The question was at which biaxial strain in the (0001) plane the minimum direct gap of Al2O3 (R-3) reached 6.19 eV, within 0.04 eV. It was answered with PBE calculations in VASP 6.6.1. Runs were available for -4.5, -3, -1.5 and 0 %, and only for these.

The run at 0 % came first and yielded 5.68 eV. With the first run at the end of the range and its value too low, only one direction was left to search. The run at -1.5 % followed and returned 5.94 eV. A linear estimate from the last two runs put the target at about -2.9 %. The run was made at -3 %, the closest setting available, and gave 6.18 eV. The result lay within the tolerance of the target, so no further runs were made.